Finding the biaxial strain in the (110) plane at which MgCdCo4O8 (F-43m) reaches a target strain normal to the plane

Which biaxial strain in the (110) plane gives MgCdCo4O8 (F-43m) a strain normal to the plane of 1.7 %? We accept results within 0.2 %. The calculations use the chgnet package with CHGNet 0.3.0. The available settings are -1.5, -0.75, +0.75 and +1.5 %. Runs at any other setting are not possible.

At -0.75 %, the first run gives 1.0 %. With the value too low, and knowing that a crystal that is stretched in a plane usually gets thinner across it, we choose -1.5 %. This run gives 1.8 %.

This meets the target. The search is over after two runs. An interpolation between the runs puts exactly 1.7 % at about -1.406 %.